# Picking a crystal from crystals of space group P6_322 to match a set formation energy

I search 14 crystals of space group P6_322 for a formation energy of -0.753 eV/atom, allowing 0.050 eV/atom. One candidate at a time, I compute the formation energy with PBE in VASP. For each candidate I already know the volume per atom from earlier calculations:

```
candidate,volume per atom (Å³)
Zr3Se,23.6
YCo3Pd2,15.2
Al5Mo,15.5
Cu3N,11.3
VZnAl4,15.5
TaAl5,16.3
Zr3C,19.1
Cu5W,12.8
Zr3N,18.3
SiO2,16.3
CrAl5,14.7
Ni3N,9.9
Zr3S,21.8
Ni3P,12.5
```

Earlier results for crystals of space group P6_322 show that those with a larger volume per atom mostly have a lower formation energy. I use this to choose the next candidate.

The first candidate is Cu3N. Its formation energy is 0.422 eV/atom. The value is too high, so the next candidate is TaAl5, with a larger volume per atom of 16.3 Å³. It yields -0.165 eV/atom. A linear estimate from the last two results gives a volume per atom of about 21.3 Å³. The closest remaining candidate is Zr3S (21.8 Å³), which yields -0.760 eV/atom. This crystal meets the requirement, and the search ends.